Using VASP with PBEsol, we search for the biaxial strain in the (11-20) plane at which the density of Sc2In (P6_3/mmc) equals 5.01 g/cm³ within 0.01 g/cm³. Calculations are possible at -0.5, 0, +0.5 and +1 %, but not at any setting in between.

At 0 %, the first calculation gives 5.08 g/cm³. The value so far is too high. Since stretching a crystal usually lowers its density, the next setting should be +0.5 %, which gives 5.05 g/cm³. From a straight line through the two most recent points, the target lies near +1.17 %. At +1 %, the nearest available setting, the result is 5.02 g/cm³. As this falls within the tolerance, we stop the search, having made three runs in total.